Calculations with PBEsol in VASP serve to find the share of Te replaced by P that brings the bulk modulus of LaTe (rock salt) to 77.8 GPa, to within 0.8 GPa. Calculations are available only at 0, 25, 50, 75 and 100 %, so the answer must be chosen from these settings.

A first calculation at 25 % yields 66.3 GPa. The value is below the target. As a single point gives no direction, the next run is at 0 %, which yields 62.5 GPa. The change took the value further from the target, so the next setting, 50 %, lies on the other side. It yields 71.2 GPa. The last step went the right way but not far enough, so the next run goes further, to 100 %. It gives 77.6 GPa. This agrees with the target of 77.8 GPa within the tolerance, so the search ends after four runs.